Which pressure brings the lattice parameter a of KBr (CsCl type) to 3.927 Å, within 0.030 Å? Calculations with PET-MAD-S 1.6 in UPET can answer this. Please keep in mind that only 0, 2, 4 and 8 GPa can be computed. Intermediate settings are not accessible.

At 0 GPa, the calculation gives 3.985 Å. At this point the result is too high. It is known that pressure usually shortens the lattice parameters, so the search moves to 4 GPa. This gives 3.775 Å.

Drawing a straight line through the two most recent points puts the target near 1.1 GPa, so the next run is at 2 GPa, the closest setting available, and it yields 3.858 Å. This concludes the search without success. The results for 0 GPa and 2 GPa lie on either side of the target of 3.927 Å, and no setting exists between them, but both miss the tolerance. Closest is 0 GPa, which gives 3.985 Å. Linear interpolation puts the target at approximately 0.9 GPa.